The question here is at which biaxial strain in the (001) plane the maximum zone-centre phonon frequency without LO shift of CaLi2GeO4 (I-42m) reaches 712.6 cm⁻¹, within 0.5 cm⁻¹. We answer it with PBEsol calculations in VASP. The available settings are limited to -1.5, -1, -0.5 and 0 %.

Our first try is at 0 %, which gives 702.3 cm⁻¹. The value from the first run, made at one end of the range of settings, is too low. The remaining candidates all lie on one side of it. Taking −0.5 % next, we get 705.7 cm⁻¹. The last two runs, joined by a straight line, put the target at roughly −1.51 %. At −1.5 %, the closest setting to that, the result is 712.5 cm⁻¹. This lies within the tolerance around the target of 712.6 cm⁻¹, and the search stops after three runs.